Using PBE in GPAW, we look for the strain along [0001] under uniaxial stress that brings the band gap of YAlO3 (R32) to 4.076 eV, within 0.020 eV. The calculations start from crystal structures that PBEsol has already relaxed. Here the calculation accepts only a few settings, namely -3, -2, -1 and 0 %.

Our first setting is 0 %. It gives 4.267 eV. Our first choice is the setting at one end of the range, and the result is too high. Only one side is left to search. We continue with -2 %, which gives 4.118 eV. We fit a straight line to the last two runs and read off about -2.6 %. The run at -3 %, nearest to that, gives 4.035 eV. The search ends without a match. Between the neighbouring settings -3 % and -2 % the result crosses 4.076 eV, yet both miss the tolerance. -3 % gives the nearest value, 4.035 eV, and the crossing lies at about -2.5 % by linear interpolation.

For reference, the table sets out all the runs so far, from first to last.

```
strain (%),band gap (eV)
0,4.267
-2,4.118
-3,4.035
```